**Among crystals of space group P4/mmm that contain sulfur, one crystal with the wanted density**

Which of 13 crystals of space group P4/mmm that contain sulfur has a density of 4.02 g/cm³, within 0.10 g/cm³? The density is calculated with SevenNet-l3i5 in SevenNet, one candidate at a time.

Each candidate's mean atomic mass is known beforehand and given in the table.

```
candidate  mean atomic mass (u)
GeSnS2                       64
BaHfSO2                      76
CdHg2SnS4                    95
SnPbSO2                      78
Ge2TeS                       76
Mg2ZnCdS4                    44
NaTaS2O                      57
CaYAsS                       59
Pb2TeS                      144
BaSrTi2S6                    51
Cd4Te2SeS                   102
GaInS2                       62
Sn2TeS                       99
```

Within crystals of space group P4/mmm that contain sulfur, earlier data show that crystals with a higher mean atomic mass mostly also have a higher density. This is used to direct the search. Starting with Pb2TeS, the result is 7.56 g/cm³. As the value is above the target, BaHfSO2 is tried next, having a lower mean atomic mass (76 u). It yields 6.86 g/cm³. This is too high, so a crystal with a lower mean atomic mass is taken next: Mg2ZnCdS4, whose mean atomic mass is 44 u. It gives 3.97 g/cm³. This crystal is the one sought, and the search ends here.